This search goes through 9 crystals of space group P6_3/mmc to find one with a quasiparticle mass enhancement of 1.150 within 0.020. The calculations use PBEsol+DMFT in w2dynamics, one crystal at a time. Structural relaxation had been done separately, with r2SCAN, prior to the calculations reported here. The calculations assume a paramagnet at 600 K.

For each candidate, the maximum lasting d-shell moment is already known from previous calculations. The values are:

| candidate | max. lasting moment of a d shell (μB) |
|---|---|
| MgVN2 | 0.44 |
| TiAl3 | 0.21 |
| ZrAlNi2 | 0.03 |
| Ti3Ag | 0.38 |
| BaNbO3 | 0.22 |
| TaRu3 | 0.13 |
| TiAg3 | 0.97 |
| Ta2Al3Ni | 0.05 |
| Ti2GeC | 0.05 |

Earlier results for crystals of space group P6_3/mmc show that those with a larger maximum lasting d-shell moment mostly have a larger quasiparticle mass enhancement. This guides the choice of the next candidate.

A first calculation, for Ti2GeC, yields 1.104.

To bring the value up, we go to a larger maximum lasting d-shell moment. The candidate TiAl3, at 0.21 μB, gives 1.146.

It matches the target of 1.150 within the tolerance, and the search stops after two runs.